# Locating the pressure at which Sc2Ge2Te5 (R3m) attains a prescribed mean nearest-neighbour distance

For Sc2Ge2Te5 (R3m), the aim is to find the pressure at which the mean nearest-neighbour distance comes to 2.837 Å within 0.001 Å. Calculations with rev-vdW-DF2, carried out in VASP 6.6.1, settle the matter. The calculations, however, can be carried out only at the settings 0, 0.5, 1 and 1.5 GPa, and the answer must therefore be sought among these values.

A first calculation at 0 GPa yields 2.842 Å. It is known that pressure usually brings the atoms closer together. With the current value too high, this fixes the side on which the search must continue, and the run with 1 GPa returned 2.831 Å. Drawing a straight line through the last two points, one expects the target near 0.45 GPa. The run at 0.5 GPa, the nearest setting to this, yields 2.837 Å. The result falls within the tolerance of the target, and the search is complete after three runs.

For reference, the table below lists every run discussed so far, arranged in the sequence in which each was made.

```
pressure (GPa)	mean nearest-neighbour distance (Å)
0	2.842
1	2.831
0.5	2.837
```